### Adjusting biaxial strain in the (110) plane to reach a target volume per atom in MnPd (CsCl type)

This search looks for the biaxial strain in the (110) plane that brings the volume per atom of MnPd (CsCl type) to 13.85 Å³ within 0.03 Å³. All runs use LDA in SIESTA. For now, the runs are limited to the settings -1.5, 0, +1.5 and +3 %.

A first run at 0 % comes out at 13.62 Å³.

The value so far is too low. Because stretching a crystal usually gives it more volume, the next run uses +3 %, which gives 14.05 Å³.

The linear estimate through the last two points is about +1.6 %. At +1.5 %, the nearest setting available, the result is 13.83 Å³.

Being within the tolerance, this result concludes the search.